# Finding the biaxial strain in the (0001) plane that gives WN (WC type) a wanted density

We want the density of WN (WC type) to come to 16.06 g/cm³, within 0.03 g/cm³, by changing the biaxial strain in the (0001) plane. Calculations with PBE in VASP 6.6.1 show when it does. Keep in mind that runs can be done at -1.2, 0, +1.2 and +2.4 % and nowhere in between.

We start at 0 % and get 15.83 g/cm³.

Because stretching a crystal usually lowers its density, a value that is too low points to -1.2 %. That run gives 16.05 g/cm³. The result is within the tolerance, so no more runs are needed. The search took two runs.